# Choice of share of Sc replaced by In for a target lattice parameter c in MgSc6HfO12 (C2)

For MgSc6HfO12 (C2), the lattice parameter c is to be brought to 6.018 Å, within 0.010 Å, by choice of share of Sc replaced by In. Each run is a calculation with PBE in VASP. The set of settings for which results can be obtained is limited to 0, 33.3, 50, 83.3 and 100 %.

At 50 %, the first run yields 5.872 Å. The value is too low, and the direction is not yet known. A second run at 0 % gives 5.802 Å. The step was in the wrong direction. At 100 %, on the other side, the value is 6.016 Å. The deviation from the target 6.018 Å is within the tolerance. The search ends here.